To determine the pressure at which Ba2ZrTiSe6 (Pmm2) attains a lattice parameter a of 5.1467 Å, within 0.0070 Å, a series of PBE calculations was carried out in VASP. Only the settings 0, 1.5, 3 and 6 GPa can be examined, as the runs are restricted to these values.

The value obtained at 0 GPa, the starting point, is 5.1853 Å. It is known that pressure usually shortens the lattice parameters. As the result so far was too high, the search continued with 3 GPa, yielding 5.1097 Å. A linear estimate based on the two most recent runs places the target near 1.5 GPa, so the next calculation is made at 1.5 GPa, the closest available setting. It yields 5.1462 Å. This is close enough to the target of 5.1467 Å, and the search ended after three runs.